**Target volume per atom of Si2GeSn (P3m1) reached through the biaxial strain in the (0001) plane**

The biaxial strain in the (0001) plane at which the volume per atom of Si2GeSn (P3m1) reaches 24.133 Å³, within 0.040 Å³, is sought by calculations with PET-OMat-S in UPET 0.3.1. No settings other than -4.5, -3, -1.5 and 0 % were considered in the runs.

A first run at 0 % gives 24.444 Å³. So far the value is too high. -3 % is tried next, since stretching a crystal usually gives it more volume. It gives 24.151 Å³. The target of 24.133 Å³ is met within the tolerance, and the search is stopped.